Among 13 crystals of four elements, which one has an effective electron mass of 0.36 mₑ, within 0.05 mₑ? We calculate the effective electron mass one candidate at a time with r2SCAN in GPAW. The geometries used here come from an earlier relaxation with PBEsol. From earlier calculations we already know the minimum direct gap of each candidate, which is listed here:

| candidate | structure | minimum direct gap (eV) |
|---|---|---|
| Mg3Zn2CdTe6 | P3m1 | 1.7 |
| KInP2S7 | C2 | 2.5 |
| Mg3Zn2CdS6 | P3m1 | 2.6 |
| AlGaInP3 | P3m1 | 1.6 |
| Al2GaInO6 | P-3m1 | 3.5 |
| CsRbICl | P4mm | 4.8 |
| Sr2NbBiO6 | Pmm2 | 2.3 |
| Sr2PtTeO6 | C2/m | 2.7 |
| ZnCd3Te2Se2 | Pm | 0.9 |
| Y3Sc2InN6 | P2/m | 1.0 |
| MgZnGe2O6 | R3 | 3.8 |
| Al2GaIn3P6 | P3m1 | 1.2 |
| MgZnSi2O6 | R3 | 5.6 |

So, going by earlier results for crystals of four elements, a larger minimum direct gap mostly means a larger effective electron mass, and that is how the candidate is chosen.

The first calculation is for MgZnGe2O6, and the result is 0.30 mₑ. Since that is too low, CsRbICl, with a larger minimum direct gap of 4.8 eV, is next. Result: 0.39 mₑ. The result for CsRbICl is 0.39 mₑ, close enough to 0.36 mₑ, and that took two runs in total.